Target: band gap of 1.5 eV, within 0.2 eV, among 11 crystals of two elements. Method PBEsol+D3, program SIESTA, one candidate per run. For every candidate the mean atomic mass is known beforehand. It is given below.

```
candidate    structure  mean atomic mass (u)
InSe              Pnnm                    97
SrF2          fluorite                    42
NaBr         rock salt                    51
CaC2            I4/mmm                    21
MgO          rock salt                    20
AlP           wurtzite                    29
Ag2O             Pn-3m                    77
CdP2            Pna2_1                    58
AlN        zinc blende                    20
MgS             P6_3mc                    28
CsO              P-62m                    74
```

The selection was guided by earlier results for crystals of two elements, according to which those with a higher mean atomic mass mostly have a smaller band gap. Starting with MgO, a band gap of 4.6 eV is obtained. Too high. Next is CdP2, whose mean atomic mass is higher (58 u). Result: 1.4 eV. With this result the search ends, since this crystal is the one being looked for.